# Selecting from crystals of space group Pm that contain silicon by bulk modulus

The task is to find, among 8 crystals of space group Pm that contain silicon, one whose bulk modulus is 161.67 GPa to within 0.70 GPa. Each candidate is calculated in turn with SevenNet-0 in SevenNet. Before starting, it helps to look at what is already known. The mean nearest-neighbour distance of each candidate has been calculated before and is given below.

\begin{tabular}{lr}
\hline
candidate & mean nearest-neighbour distance (Å) \\
\hline
Co2Ni2Si3Ge & 2.3145 \\
CoPdPt6Si8 & 2.4105 \\
Co2Pd2Si3Ge & 2.3325 \\
Ni2PdRuSi4 & 2.3809 \\
PdPt3SiGe3 & 2.5013 \\
Co2Pt2Si3Ge & 2.3739 \\
CoPdPt2Si4 & 2.3850 \\
Co3Ni5Si3Ge5 & 2.3331 \\
\hline
\end{tabular}

The search is guided by a trend seen in earlier results for crystals of space group Pm that contain silicon, where a larger mean nearest-neighbour distance mostly goes with a lower bulk modulus.

We start with Ni2PdRuSi4. Its bulk modulus is 159.80 GPa. To bring the result up, we pick a crystal with a smaller mean nearest-neighbour distance, namely Co2Pt2Si3Ge at 2.3739 Å. The calculation gives 161.82 GPa. This crystal meets the target of 161.67 GPa within the tolerance, so it is the one we were looking for. The search took two runs.